The question is at which biaxial strain in its plane the electron affinity of Zr4Se7S (single layer) reaches 4.59 eV, within 0.01 eV. I answered it with HSE06@PBE calculations in GPAW. Before these calculations, the structures had been relaxed with PBE. We can run the calculations at -1.5, 0, +1.5 and +3 % and at no other setting.

The first run, at 0 %, gives 4.72 eV.

The value is above the target. With a single point the direction is unknown, so I tried +1.5 % next, which gives 4.66 eV.

Linearly, the last two runs point to about +3.3 %. The nearest setting is +3 %, and the calculation there gives 4.60 eV.

The value is acceptably close to 4.59 eV, so no further runs are needed.

The runs from the description above, listed in the order they were done:

| strain (%) | electron affinity (eV) |
|---|---|
| 0 | 4.72 |
| 1.5 | 4.66 |
| 3 | 4.60 |